The task is to find which of 12 crystals that contain phosphorus has a density of 1.879 g/cm³, within 0.300 g/cm³. The density is calculated for one candidate at a time, with PBEsol in VASP 6.6.1. The mean atomic mass is known for all candidates. The table lists it.

```
candidate	structure	mean atomic mass (u)
Al3Ga3AsP5	Cm	43.3
Hf2Ni8AsP3	Amm2	71.0
Ta2WMoP4	Pmm2	95.7
Al2In4P3N3	P3m1	54.0
Cu3P	P6_3/mmc	55.4
Si3Ge3P8	Pm	39.3
ZnRhP2	R3m	57.6
InBP2	P-4m2	46.9
Mg3Si2GeP6	P31m	32.3
Li3P	Fm-3m	12.9
ScPO4	I-4	23.3
Mg3BiAs2P	P-6m2	66.1
```

Within crystals that contain phosphorus, the density is mostly higher where the mean atomic mass is higher. This rule from earlier results directs the search.

Candidate 1 is Mg3Si2GeP6, with a density of 2.488 g/cm³.

This result is too high. A crystal with a lower mean atomic mass is therefore next. This is ScPO4, with a mean atomic mass of 23.3 u. It gives 1.787 g/cm³.

This value is close enough to the target. No further crystal is checked.